The task is to find, among 14 crystals of space group Imm2, a crystal whose minimum direct gap is 2.6 eV, within 0.2 eV. Each candidate is calculated in turn with PBE as implemented in the unnamed plane-wave code. Values of the mean nearest-neighbour distance are already available for all candidates from earlier calculations and are summarized in the following table.

```
candidate,mean nearest-neighbour distance (Å)
Hf3Ti3N8,2.00
AlIn2As2P,2.54
Sc3AlGaN5,2.15
InBiTeS2,2.64
Si2N2O,1.68
Si3Ge3N8,1.87
Cd5Se4S,2.64
Al2InP3,2.41
ZnCd4Te5,2.79
CsGaBrF2,2.32
LuYAl2O6,1.97
Al2GaAs3,2.48
KLaHf2O6,2.17
AlGa2As3,2.48
```

The choice of the next candidate follows a tendency seen in earlier results for crystals of space group Imm2, where a larger mean nearest-neighbour distance mostly goes with a smaller minimum direct gap. A first calculation for Al2GaAs3 yields 1.2 eV. The value falls short of the target, so we turn to a smaller mean nearest-neighbour distance and calculate KLaHf2O6 (2.17 Å), which yields 4.0 eV. A straight line through the last two results puts the target at a mean nearest-neighbour distance of about 2.33 Å. Of the crystals left, CsGaBrF2 comes nearest, with 2.32 Å, and gives 3.2 eV. The last two results define a straight line that reaches the target at a mean nearest-neighbour distance of about 2.43 Å. The nearest candidate still available is Al2InP3, with 2.41 Å, and its result is 1.7 eV. For the wanted crystal, the guiding rule and the computed results point to a mean nearest-neighbour distance in the range from 2.32 Å to 2.41 Å. None of the candidates not yet tried lies within that range, and so the search stops after the four runs. The nearest value we obtained was 3.2 eV, for CsGaBrF2.